The candidates are 13 crystals that contain yttrium, and the target is a formation energy of -1.5039 eV/atom, within 0.1000 eV/atom. Calculations with PBE in VASP 6.6.1 treat them one at a time.

Earlier calculations give the mean nearest-neighbour distance of each candidate, listed in the table below.

```
candidate,structure,mean nearest-neighbour distance (Å)
YAl3,P6_3/mmc,2.8480
LuYAl2O6,I-42m,1.9672
LiY3Zn2Pd2,R-3m,2.7785
YTi2TaO8,I-4m2,1.8741
YGaP2,P3m1,2.4807
Y3Al3Sb2N8,Pm,2.0230
LaYNb2O8,P2,1.9910
LaYSi2O7,C2,1.7685
YSc2InN4,I-4m2,2.2637
Y3Sc2GaN6,P3m1,2.3212
Y2InN3,P-3m1,2.4100
YAgTe2,P-42_1m,2.9367
LuYO3,R-3c,2.1724
```

For crystals that contain yttrium, earlier results link a larger mean nearest-neighbour distance with a higher formation energy in most cases, which indicates where to look next.

For YAgTe2, the first candidate, the result is -0.9321 eV/atom. The next candidate, LiY3Zn2Pd2, has a smaller mean nearest-neighbour distance of 2.7785 Å, chosen because the last result was too high. Its result is -0.3329 eV/atom. The step to LiY3Zn2Pd2 led away from the target, against the rule of thumb, so the mean nearest-neighbour distance cannot be the whole story. The search carries on. Since the result exceeds the target, the next choice is YGaP2, whose mean nearest-neighbour distance of 2.4807 Å is smaller. It yields -0.6124 eV/atom. This is too high, so a crystal with a smaller mean nearest-neighbour distance is next: LuYO3, with 2.1724 Å. It gives -3.4888 eV/atom. A straight line through the last two results puts the target at a mean nearest-neighbour distance of about 2.3851 Å. Of the remaining candidates, Y2InN3 comes nearest with 2.4100 Å and gives -1.0608 eV/atom. Following a straight line through the two latest results, the target lies at a mean nearest-neighbour distance near 2.3666 Å, so Y3Sc2GaN6 (2.3212 Å), the nearest remaining candidate, is tried and gives -1.4367 eV/atom. This is the crystal that matches -1.5039 eV/atom, found after six runs.